At which pressure does the elastic constant C13 of NbAs (I4_1md) reach 122.91 GPa, within 2.00 GPa? To answer this I ran calculations with PBEsol in VASP. Please keep in mind that the runs are restricted to 0, 2.5, 5 and 10 GPa.

I began at 2.5 GPa, which gave 131.94 GPa. Since the value was too high and the direction was not yet known, I made a second run at 0 GPa, obtaining 122.51 GPa. As this is within the tolerance, no further runs were needed. The search took two runs in total.